For AlN (rock salt), we seek the biaxial strain in the (111) plane at which the electronic permittivity comes to 5.10 within 0.01, using PBEsol calculations in VASP 6.6.1. Calculations are available only at -2, -1, 0, +1 and +2 %, so the answer must be chosen from these settings.

A first calculation at 0 % yields 5.15. The value is too high so far, and the direction of change is not yet known, so +2 % is tried next. The result is 5.29.

A straight line through the two latest results gives about −0.7 % for the target. The nearest available setting, −1 %, yields 5.10. The target of 5.10 is thereby reached within the tolerance, after three runs in total.